Which of the crystals that contain nickel has the maximum zone-centre phonon frequency without LO shift we need

We are looking among 13 crystals that contain nickel for one with a maximum zone-centre phonon frequency without LO shift of 289.47 cm⁻¹, to within 20.00 cm⁻¹. Each candidate is calculated separately with HSE06 in the unnamed code.

From earlier calculations we already know the volume per atom of every candidate. Here they are:

```json
[
  {"candidate": "Al4CoNi2Rh", "structure": "Pmmm", "volume per atom (Å³)": 12.001},
  {"candidate": "Sr2NiCuSb2", "structure": "P-6m2", "volume per atom (Å³)": 25.852},
  {"candidate": "NiPt", "structure": "CsCl type", "volume per atom (Å³)": 12.822},
  {"candidate": "In2Ni6C", "structure": "Fm-3m", "volume per atom (Å³)": 11.820},
  {"candidate": "Al2NiRh", "structure": "Heusler", "volume per atom (Å³)": 12.556},
  {"candidate": "Ni3Ge", "structure": "Cu3Au type", "volume per atom (Å³)": 10.987},
  {"candidate": "TaNi6Si4", "structure": "P-6m2", "volume per atom (Å³)": 11.647},
  {"candidate": "Sr2NiCuAs2", "structure": "P-6m2", "volume per atom (Å³)": 22.046},
  {"candidate": "NiAuSn4", "structure": "P4/mmm", "volume per atom (Å³)": 22.623},
  {"candidate": "AlNi4Ge3", "structure": "Im-3m", "volume per atom (Å³)": 12.172},
  {"candidate": "CoNiO2", "structure": "R-3m", "volume per atom (Å³)": 9.434},
  {"candidate": "InNiCuPd", "structure": "Pmmm", "volume per atom (Å³)": 14.278},
  {"candidate": "Al3Ni2Rh", "structure": "P-3m1", "volume per atom (Å³)": 12.317}
]
```

Earlier results tell us that for crystals that contain nickel, the maximum zone-centre phonon frequency without LO shift is mostly lower when the volume per atom is larger. That guides the choice here.

Our first calculation is for NiPt: 226.13 cm⁻¹. Below target, so we go to Ni3Ge, whose volume per atom is smaller at 10.987 Å³. Result: 298.23 cm⁻¹. This is close enough to the target of 289.47 cm⁻¹, and the search ends with this crystal after two runs.